Looking for a crystal with a chosen electron affinity among films that contain oxygen

In this part I wanted to find out which of 11 films that contain oxygen has an electron affinity of 4.051 eV, within 0.200 eV. I calculated the electron affinity for one candidate at a time with HSE06@PBE in GPAW. All structures were taken from an earlier relaxation with PBEsol.

The following table shows the band gap of the candidates, as known from earlier calculations.

\begin{tabular}{lrrr}
\hline
candidate & crystal structure & film & band gap (eV) \\
\hline
ZrSiO4(110) & – & 9 Å, O at the surface & 6.404 \\
LuNbO4(001) & P2/c & 10.4 Å & 5.441 \\
CdO(110) & – & 9 Å, Cd at the surface & 1.391 \\
Li4TaAlO6(010) & Amm2 & 10.3 Å & 5.233 \\
TaAlO4(010) & Pbcn & 16.9 Å & 5.230 \\
Y2Si2O7(010) & P2\_1/c & 16.2 Å & 5.967 \\
Ba2CaB2O6(100) & C2/m & 12.6 Å & 4.489 \\
Cd2SnO4(010) & Pbam & 14.9 Å & 1.896 \\
TaNbO5(010) & Cm & 9.6 Å & 4.081 \\
Mg2P2O7(110) & C2/m & 15.0 Å & 6.831 \\
ZrHfO4(100) & Pmmn & 3.6 Å & 5.499 \\
\hline
\end{tabular}

For films that contain oxygen, earlier results suggest that the electron affinity is mostly smaller when the band gap is larger. I used this rule to pick candidates.

1. My first calculation was for CdO(110), with a result of 5.445 eV.
2. This was too high, so I chose a crystal with a larger band gap next: TaNbO5(010), whose band gap is 4.081 eV. It gave 3.261 eV.
3. This was too low, so I chose a crystal with a smaller band gap next: Cd2SnO4(010), whose band gap is 1.896 eV. It gave 5.221 eV.

In the end, the search gave no crystal in the range I needed. My results and the search rule placed the wanted band gap between 1.896 eV and 4.081 eV, and none of the candidates still open to me has a value there. The nearest result I obtained belongs to TaNbO5(010), with 3.261 eV.